We look for the biaxial strain in the (0001) plane at which the in-plane stress of W4Se5S3 (P3m1) equals 2.29 GPa, allowing a tolerance of 0.50 GPa. The answer comes from calculations with r2SCAN+D3(BJ) in VASP 6.6.1. Keep in mind that runs exist only for -2, -1, +1 and +2 %, so the answer must be one of these settings.

The search starts at −2 %, and the value there is −5.77 GPa.

Because more stretching needs more tensile stress, a result that is too low tells us which side to search on. The next run uses −1 % and gives −2.78 GPa.

Drawing a straight line through the last two points gives about +0.7 % for the target. The nearest setting we can use is +1 %. It gives 2.57 GPa.

The value is within the tolerance, which completes the search after three runs.

All runs discussed so far are collected in the following table, in the order they were made.

```
strain (%)  in-plane stress (GPa)
−2                          −5.77
−1                          −2.78
1                            2.57
```